We look for a crystal among 11 crystals of space group Pnma with a mean nearest-neighbour distance of 2.48 Å, to within 0.04 Å. Each run covers one candidate, with PET-OMat-S+D3(BJ) in UPET. The mean atomic mass of each candidate is already known:

```
candidate,mean atomic mass (u)
Li3VO4,16.97
AsSI,77.96
Sb2Te3,125.26
BiSbSe3,113.53
CdSnO3,55.82
Li3NbO4,22.22
MgSiO3,20.08
BiSCl,92.16
CaMgSi,30.82
Li3PO4,14.47
Bi2Se3,130.97
```

For crystals of space group Pnma, earlier results link a higher mean atomic mass mostly to a larger mean nearest-neighbour distance. The next candidate is chosen accordingly.

We start with Bi2Se3. Its mean nearest-neighbour distance comes out as 2.82 Å.

Too high. We move to a lower mean atomic mass and take BiSCl (92.16 u), which gives 2.72 Å.

Above target. The next candidate, AsSI, has a lower mean atomic mass of 77.96 u and gives 2.50 Å.

This crystal is therefore the one looked for. Search complete after three runs.